The aim is to find, among 9 crystals that contain platinum, a crystal whose volume per atom is 20.68 Å³ within 0.30 Å³. We calculate one candidate after another, using r2SCAN in VASP 6.6.1. Each candidate comes with a known mean atomic mass, as listed below.

```
candidate       structure  mean atomic mass (u)
NiPt3          Cu3Au type                 161.0
Lu3InPt3Sn2          Amm2                 162.5
CoNiPtSi6            Imm2                  53.5
NiPt4Mo2Si5            Pm                  97.6
LaPtSn       half-Heusler                 150.9
CoPtMo2              P3m1                 111.5
NiPd3Pt2Si3            Pm                  94.7
Cu2Pt              P2_1/m                 107.4
PtIrSi2            Pmn2_1                 110.9
```

Within crystals that contain platinum, earlier results show the mean atomic masses and volumes per atom mostly rising together, with a higher mean atomic mass usually meaning a larger volume per atom. This is what guides our choice.

1. Starting with Cu2Pt, we get 12.97 Å³.
2. The result is below the target, so we pick a crystal with a higher mean atomic mass. Lu3InPt3Sn2, at 162.5 u, gives 20.83 Å³.

The value agrees with the target within the tolerance, and the search is complete after two runs.